The question is at which pressure the lattice parameter a of Si5Ge3Sn2C4 (R3m) reaches 3.1959 Å, within 0.0010 Å. I answer it with rev-vdW-DF2 calculations in VASP. The set of settings I can compute is fixed to 0, 0.5, 1 and 1.5 GPa, and no other setting can be checked.

The first run, at 0 GPa, gives 3.2106 Å. The last run left the value too high. Given that pressure usually shortens the lattice parameters, the next setting should be 0.5 GPa. With it I get 3.2048 Å.

A straight line through the last two runs reaches the target at about 1.27 GPa. The nearest available setting is 1.5 GPa, which gives 3.1938 Å. With the target between the values at 0.5 GPa and 1.5 GPa, the next run is at 1 GPa. It yields 3.1987 Å. Result of the search: no setting qualifies. The target of 3.1959 Å sits between the values from 1 GPa and 1.5 GPa, two neighbouring settings, and both miss the tolerance. The best I have is 1.5 GPa, at 3.1938 Å. A straight line through both results crosses 3.1959 Å at about 1.29 GPa.